Share of Co replaced by Zn as a control on the lattice parameter c of Co3Ir (Cmmm)

At which share of Co replaced by Zn does the lattice parameter c of Co3Ir (Cmmm) reach 2.5616 Å, within 0.0010 Å? I answer this question with calculations using PBEsol in the unnamed code. Calculations are available only at the following settings: 0, 4.17, 8.33 and 16.67 %.

I started the search at 4.17 %, where the value comes out as 2.5694 Å.
Being above the target, this result calls for a second run to establish the direction. At 0 % I obtain 2.5620 Å.
That is close enough to 2.5616 Å, and the search is complete.